SrHfCO (R3m): biaxial strain in the (0001) plane required for a given minimum direct gap

The biaxial strain in the (0001) plane is sought at which SrHfCO (R3m) has a minimum direct gap of 0.55 eV (tolerance 0.01 eV). Runs are done with PBEsol in CP2K 2026.2. Runs can only be made at the following settings: -2.4, -1.6, -0.8 and 0 %.

At 0 %, the first calculation yields 0.74 eV.

Setting -0.8 % was chosen next. The first run, at the end of the available range, had given a value above the target, which leaves only settings on one side. The run with -0.8 % gives 0.65 eV.

The last two runs, joined by a straight line, point to roughly -1.69 %. Run at -1.6 %: 0.55 eV.

The search ends here, since the result is close enough to the target. Total: three runs.